### Search among crystals that contain titanium by volume per atom

Among 15 crystals that contain titanium, a crystal with a volume per atom of 19.2 Å³ within 0.3 Å³ is sought. The volume per atom is calculated for one candidate at a time, with r2SCAN in the unnamed code. Values of mean atomic mass, already known, are tabulated for the candidates below.

```
candidate	structure	mean atomic mass (u)
TiNbMoC2	R3m	52.1
HfTiSi2	Cmmm	70.6
TiPdGe	half-Heusler	75.6
SrTiNiAs2	I-4m2	68.8
TiW2	CdI2 type	138.5
TiWMoC2	R3m	70.3
ZrTiPb2O6	Pmm2	64.9
Ti2VWSi4	Pmm2	55.4
HfTiSbP	P3m1	94.8
Ti3CuAgP6TeO24	R3	28.1
Ti6Ga2B	P-62m	48.6
TiNiSi	P-62m	44.9
MgZrTiO5	Cmc2_1	30.4
TiZnN2	P3m1	35.3
Ti2NiCu	P2_1/m	54.5
```

Earlier results for crystals that contain titanium show that those with a higher mean atomic mass mostly have a larger volume per atom. For crystals that contain titanium, this is used to guide the choice.

A value of 15.2 Å³ is calculated for the first candidate, Ti6Ga2B. With the result too low, HfTiSbP is calculated next, as its mean atomic mass of 94.8 u is higher. The value obtained is 19.3 Å³. This result is close enough to 19.2 Å³, and the crystal is taken as the one sought. In total, two runs were made.